Which of 9 crystals of space group P3m1 has a Fermi velocity of 4.84 ×10⁵ m/s, within 0.08 ×10⁵ m/s? The Fermi velocity is calculated with WC in GPAW, one candidate at a time. All crystal structures had first been relaxed with PBE before the values were calculated.

The candidates are listed below together with their known mean atomic mass.

| candidate | mean atomic mass (u) |
|---|---|
| GaInSbP | 84.32 |
| Nb2PC | 57.20 |
| Nb2CO | 53.46 |
| PtTeSe | 133.88 |
| V2GeSn | 73.31 |
| Ta2GeSn | 138.31 |
| Hf2GeSn | 137.08 |
| Nb2CN | 52.96 |
| GeSnPb2 | 151.44 |

For crystals of space group P3m1, a higher Fermi velocity has mostly been found together with a higher mean atomic mass in earlier results, and candidates are chosen on this basis. A first calculation is made for Nb2CO, giving 2.77 ×10⁵ m/s. The value falls short of the target. Next, PtTeSe is chosen for its higher mean atomic mass (133.88 u), and 4.89 ×10⁵ m/s is obtained. The search is ended here, since this crystal is the one sought. It was found after two runs.